Which thickness of a film with (110) faces gives CdSe (zinc blende) a minimum direct gap of 1.28 eV, within 0.02 eV? Runs with PBE+D3(BJ) in VASP settle it. Geometries come from an earlier relaxation with PBEsol. Runs can be done only at 6.5, 8.6, 10.8 and 12.9 Å.

The run at 6.5 Å comes first and returns 1.52 eV. Since the first run, at an extreme setting, came out too high, the search can only move in one direction. 8.6 Å is next and yields 1.42 eV.

The value moved toward the target without reaching it. Going further, to 12.9 Å, gives 1.20 eV. Since the runs at 8.6 Å and 12.9 Å bracket the target, we try 10.8 Å in between and get 1.29 eV. That meets the target 1.28 eV within the tolerance. Search complete after four runs.

For reference, the following table collects the runs described above in the order in which they were made.

```
thickness (Å)  minimum direct gap (eV)
6.5                               1.52
8.6                               1.42
12.9                              1.20
10.8                              1.29
```